Among 11 crystals that contain carbon, a crystal with a formation energy of -1.488 eV/atom is sought, within a tolerance of 0.070 eV/atom. Each candidate is calculated in turn, with rev-vdW-DF2 in CP2K.

The table below lists the volume per atom of the candidates, taken from previous calculations.

```
candidate            volume per atom (Å³)
Ti4CN2 (I4/mmm)                      11.0
Ta3NbC4 (Cmmm)                       11.0
Ba3Zr3In2C2 (P-4m2)                  26.4
Hf2AlC (P6_3/mmc)                    16.4
Si5GeC4 (P3m1)                       12.7
SiPbC2 (P-6m2)                       18.8
SiSnC2 (R3m)                         14.0
Ta2NbCN2 (Amm2)                      11.6
ZrC (rock salt)                      12.9
Zr2HfC3 (P-3m1)                      12.9
Si3Ge4C (P3m1)                       19.5
```

Among crystals that contain carbon, a larger volume per atom has in earlier results mostly gone with a higher formation energy, and the selection is made accordingly.

The search began with Ba3Zr3In2C2. Its formation energy came out as 0.090 eV/atom. The value lies above the target. The next calculation was for SiPbC2, which has a smaller volume per atom (18.8 Å³), and the result was 1.589 eV/atom. The result for SiPbC2 moved away from the target, contrary to the rule of thumb. The volume per atom is evidently not the sole factor. The search continues. As the value is too high, the search moved to a smaller volume per atom, choosing Ti4CN2 (11.0 Å³). The calculation gave -1.493 eV/atom. This identifies the crystal in question, and no further candidates were examined.